We want to find the biaxial strain in the (0001) plane at which the volume per atom of Li4PCl (R-3m) reaches 17.363 Å³, within 0.040 Å³. We answer this with calculations using LDA in SIESTA 5.4.2. The runs are limited to -1, 0, +1 and +2 %.

We start at 0 %. The result is 17.128 Å³. It is known that stretching a crystal usually gives it more volume. The current value is too low, so the next setting was +1 %. This run gave 17.369 Å³. With +1 % we get 17.369 Å³, which meets the target. The search is finished after two runs. To reach exactly 17.363 Å³, interpolation between the runs suggests a setting of about +0.98 %.